At which biaxial strain in the (001) plane does RuSO (Pmn2_1) have a band gap of 1.370 eV? Tolerance 0.004 eV. Runs use PBE in CP2K. Crystal structures: relaxed with PBEsol first. The values here were calculated on those. Settings are limited to -1.6, -0.8, 0, +0.8 and +1.6 %. Other values cannot be run.

At +0.8 % the value is 1.361 eV. Too low. One run does not show which way to go. Second run at +1.6 %: 1.372 eV.

This meets the target of 1.370 eV. Done after two runs. Interpolation puts exactly 1.370 eV at roughly +1.455 %.